### Finding a crystal with the right longitudinal speed of sound among crystals of three elements

The task is to find, among 11 crystals of three elements, a crystal with a longitudinal speed of sound of 4.185 km/s, to within 0.200 km/s, calculating one candidate at a time with SevenNet-0 in SevenNet. The table below gives the mean atomic mass, which we already have for each candidate.

```
candidate         structure  mean atomic mass (u)
CaRuO3     cubic perovskite                  37.8
HgCdSe2                P3m1                 117.7
Al3InO6                  Cm                  29.2
Si3Ge3N8                 R3                  29.6
Ga7As2P5                R3m                  56.6
KVS2                    R3m                  38.5
Fe7CoPt8               Cmmm                 125.7
TiVO4                  Cmcm                  27.1
Al5B3N8                  Pm                  17.5
Fe3Co2Pt             P4/mmm                  80.1
HfTi2N3                Immm                  52.7
```

What guides the choice is a trend in earlier results for crystals of three elements: where the mean atomic mass is higher, the longitudinal speed of sound is mostly lower. Beginning with Al5B3N8, we get a longitudinal speed of sound of 10.738 km/s. The value lies above the target. A crystal with a higher mean atomic mass should help, so Fe7CoPt8 (125.7 u) is next, giving 4.224 km/s. That matches the target of 4.185 km/s, so this is the crystal the search was after.